ZrHfSiO6 (P2): reaching a set lattice parameter a by adjusting pressure

The aim of this search is the pressure that brings the lattice parameter a of ZrHfSiO6 (P2) to 5.6749 Å within 0.0020 Å. All runs use PBEsol in Quantum ESPRESSO. I have set up calculations at 0, 0.5, 1, 1.5 and 2 GPa only. Settings between these values are not possible.

My first calculation was at 0 GPa. The result is 5.7110 Å.

The value so far was too high. Since pressure usually shortens the lattice parameters, I moved to 0.5 GPa, on the side this points to, and obtained 5.6986 Å.

Fitting a line to the last two runs puts the target at about 1.46 GPa, so I went to 1.5 GPa as the nearest setting. It gives 5.6739 Å.

This meets the target within the tolerance, so I concluded the search after three runs.